Target: a band gap of 1.85 eV for Zn4CdTe5 (Cm), to within 0.02 eV, by varying the share of Zn replaced by Mg. Calculations were done with HSE06@PBE in GPAW. Before the calculations, the structures were relaxed using PBEsol. Calculations can only be run at the following settings: 0, 12.5, 62.5, 87.5 and 100 %.

A first calculation at 87.5 % yields 2.32 eV. The value is above the target. With only one point the direction is unclear, so a second run at 62.5 % was made, giving 2.16 eV. Drawing a straight line through the last two results suggests about 14 %. The nearest setting we can use is 12.5 %, giving 1.84 eV. That is within the tolerance of the target, so the search stops here.